## A target shear modulus in crystals that contain gallium

Take 12 crystals that contain gallium. We're looking for a shear modulus of 8.3 GPa, to within 2.0 GPa. We compute one candidate at a time, with MACE-MPA-0 in MACE.

The table below shows the mean nearest-neighbour distance for each candidate. We have these from earlier calculations.

| candidate | structure | mean nearest-neighbour distance (Å) |
|---|---|---|
| Ga3In5Au4 | P-43m | 2.810 |
| ScTaGa2 | Pmmm | 2.845 |
| ScGaCu2O4 | P312 | 1.912 |
| NaGa2Cd | Heusler | 3.041 |
| AlGa2InSe6 | Cm | 2.492 |
| Al2Ga2PN3 | Cm | 1.989 |
| ZnAlGa3CdO8 | Cm | 1.926 |
| GaIn2Bi2P | I-4m2 | 2.699 |
| Ga2CO | R3m | 1.971 |
| GaIn6P7 | R3m | 2.545 |
| Al2Ga4As3P3 | P1 | 2.407 |
| Li2GaInO4 | C2/m | 2.067 |

Earlier results for crystals that contain gallium show a pattern. Those with a larger mean nearest-neighbour distance mostly have a lower shear modulus. We use that to pick the next candidate.

Let's begin with AlGa2InSe6. We get 18.1 GPa. The value is too high, so we move to a larger mean nearest-neighbour distance. We take GaIn2Bi2P (2.699 Å) and get 14.8 GPa. Above target. Next is ScTaGa2, whose mean nearest-neighbour distance is larger, at 2.845 Å. We get 60.0 GPa. That's the wrong way for ScTaGa2, even though the rule of thumb said otherwise. So the mean nearest-neighbour distance isn't everything. The search goes on. Since the value is too high, we choose NaGa2Cd, which has a larger mean nearest-neighbour distance of 3.041 Å. The calculation yields 9.1 GPa. This crystal fits. The search ends here.